Calculations with PBEsol in the unnamed code determine at which share of Pb replaced by Sn the mean nearest-neighbour distance of FePdPb4 (I422) reaches 2.867 Å within 0.006 Å. Calculations are available only at 0, 25, 50, 75 and 100 %.

We start at 0 %, which gives 2.905 Å. The first run, at the limit of the available settings, gave too high a value. Only the settings on one side are left, and 50 % is tried next: 2.827 Å.

A straight line through the last two runs reaches the target at about 24 %. The nearest available setting, 25 %, gives 2.870 Å. This lies within tolerance, so the search stops after three runs.